The aim is to find, among 14 crystals of space group I4/mmm that contain rhodium, a crystal whose density of states near the Fermi level is 1.056 states/eV per atom to within 0.040 states/eV per atom. Each candidate is calculated in turn with r2SCAN using the unnamed plane-wave code. The candidates and their mean nearest-neighbour distances, as obtained in earlier calculations, are as follows:

| candidate | mean nearest-neighbour distance (Å) |
|---|---|
| LaRh2Si2 | 2.57 |
| Al4Co2RhRu | 2.50 |
| CaRh2P2 | 2.46 |
| SrRh2P2 | 2.53 |
| ThRh2Si2 | 2.57 |
| Rh | 2.66 |
| LaRh2Ge2 | 2.62 |
| BaRh2As2 | 2.64 |
| CuRh2 | 2.63 |
| LaRh2B2C | 1.95 |
| PtRhRu2 | 2.69 |
| VRh8 | 2.63 |
| BaRh2P2 | 2.55 |
| Pt5Rh3 | 2.75 |

Among crystals of space group I4/mmm that contain rhodium, earlier results indicate that a larger mean nearest-neighbour distance usually goes with a higher density of states near the Fermi level. That trend is used to guide the search. For the first candidate, SrRh2P2, the calculated density of states near the Fermi level is 0.577 states/eV per atom. As the result lies below the target, the search continues with Pt5Rh3, where the mean nearest-neighbour distance is larger at 2.75 Å, and obtains 1.714 states/eV per atom. From a straight line through the last two points, the target should lie at a mean nearest-neighbour distance of around 2.62 Å. LaRh2Ge2, at 2.62 Å, is the closest of those left and gives 0.499 states/eV per atom. Following a linear estimate based on the last two results, a mean nearest-neighbour distance near 2.68 Å should hit the target. Among the candidates left, PtRhRu2 (2.69 Å) is nearest and gives 1.182 states/eV per atom. Drawing a straight line through the two most recent results suggests a mean nearest-neighbour distance near 2.68 Å, so the next candidate is Rh, with 2.66 Å, which yields 1.374 states/eV per atom. For Rh the value went the wrong way despite the rule of thumb, which shows that the mean nearest-neighbour distance alone does not decide the outcome. Even so, the search goes on. Being too high, this calls for a candidate with a mean nearest-neighbour distance that is smaller. VRh8, at 2.63 Å, gives 1.029 states/eV per atom. Since this meets the target value 1.056 states/eV per atom, the search is finished.